Which of the crystals that contain gallium has the wanted band gap

The task is to find, among 11 crystals that contain gallium, one whose band gap is 0.50 eV to within 0.06 eV. Each candidate is calculated separately with r2SCAN+rVV10 in the unnamed plane-wave code.

Earlier calculations give the mean nearest-neighbour distance of each candidate, as listed in the table below.

| candidate | structure | mean nearest-neighbour distance (Å) |
|---|---|---|
| GaPb2SbO6 | P4/mmm | 2.0997 |
| Ga2Bi2Te3S3 | Pm | 2.6494 |
| GaTe | P6_3mc | 2.5459 |
| Ti3Ga | P6_3/mmc | 2.7708 |
| Ga4SbAsP2 | I-42m | 2.4228 |
| Ga3Tl3TeSe5 | Cm | 2.5085 |
| GaB2SbAs2 | P3m1 | 2.1448 |
| GaCo | CsCl type | 2.4555 |
| Ga5SbTe7Se2 | P3m1 | 2.7572 |
| AlGa5N6 | P3m1 | 1.9264 |
| AlGaAg2S4 | I-42m | 2.3372 |

The choice is guided by earlier results for crystals that contain gallium, in which a larger mean nearest-neighbour distance mostly comes with a smaller band gap.

First, Ti3Ga is calculated. The result is 0.00 eV. The result is below the target. We therefore turn to a crystal with a smaller mean nearest-neighbour distance, namely Ga2Bi2Te3S3 (2.6494 Å), and obtain 0.22 eV. The linear estimate from the last two results is a mean nearest-neighbour distance of about 2.4949 Å. Of the crystals left, Ga3Tl3TeSe5, at 2.5085 Å, is nearest, and it gives 0.51 eV. Since this result lies within the tolerance, this crystal is the one sought.